At which biaxial strain in the (110) plane does Zn4Si3GeN8 (P-4) attain a volume per atom of 10.72 Å³ within 0.02 Å³? I address this question with PET-OMAD-S in UPET. I could only run calculations at -0.8, 0, +0.8 and +1.6 %, so the answer is restricted to these settings.

A first calculation at 0 % results in 10.50 Å³.

At this point my result was too low. It is known that stretching a crystal usually gives it more volume, so the next setting I chose was +1.6 %, and it yielded 10.73 Å³.

This is close enough to 10.72 Å³ to meet the tolerance, and I stopped there.